Tuning the density of Re2MoO9 (P4/mmm) by biaxial strain in the (100) plane

I need the biaxial strain in the (100) plane at which Re2MoO9 (P4/mmm) has a density of 6.071 g/cm³, with a tolerance of 0.020 g/cm³. To find it I ran PBEsol calculations in VASP at several settings. The settings open to me are -2, -1, 0, +1 and +2 %. Nothing in between can be run.

A first calculation at 0 % yields 6.307 g/cm³. Status: the value is too high. From physics, stretching a crystal usually lowers its density. I therefore ran +1 % next, which returned 6.193 g/cm³. A straight line through the last two runs reaches the target at about +2.1 %. The nearest available setting is +2 %, which gives 6.082 g/cm³. This is close enough to the target of 6.071 g/cm³, and the search ends after three runs.